Calculations with PET-MAD-S 1.6 in UPET are used to locate the share of P replaced by Sb at which Al2AsP (P3m1) has a lattice parameter c of 6.6163 Å, within 0.0200 Å. Calculations are available only at 0, 33.3, 66.7 and 100 %.

The first run, at 0 %, gives 6.4729 Å. A value that is too low at the extreme setting of the range leaves only one direction open. The search continued with 66.7 % and obtained 6.7545 Å. A straight line through the previous two results crosses the target at about 34 %. Taking the nearest available setting, 33.3 %, yields 6.6086 Å. With this result inside the tolerance, the search is complete.